Calculations with r2SCAN, done in the unnamed plane-wave code, are used to find the strain along [001] under uniaxial stress at which the density of PtSn4 (Ccce) comes to 9.40 g/cm³, within a tolerance of 0.01 g/cm³. For reference, the available settings are -3, -1.5, 0, +1.5 and +3 %, and no others.

The search starts at 0 %, with a result of 9.30 g/cm³. It is known that stretching a crystal usually lowers its density. With the current value too low, the next setting to try is −1.5 %, which yields 9.36 g/cm³. From the last two runs, a linear estimate gives roughly −2.5 %. The next run is at −3 %, the nearest available setting, with a result of 9.40 g/cm³. This lies within the tolerance, so the search ends after three runs.